Using VASP 6.6.1 at the PBEsol level, we search for the pressure that brings the lattice parameter a of Ni4SiGe3 (Pm) to 5.2408 Å within 0.0030 Å. The accessible settings are limited to 0, 1.5, 3 and 6 GPa.

We start at 0 GPa and obtain 5.2493 Å. Physical reasoning sets the next step: pressure usually shortens the lattice parameters. As the value is too high, the search continues at 1.5 GPa and obtains 5.2349 Å. No setting meets the tolerance. The target of 5.2408 Å lies between the results for the neighbouring settings 0 GPa and 1.5 GPa, yet neither is close enough. The closest is 1.5 GPa, with 5.2349 Å. A straight line between the two results reaches the target at about 0.9 GPa.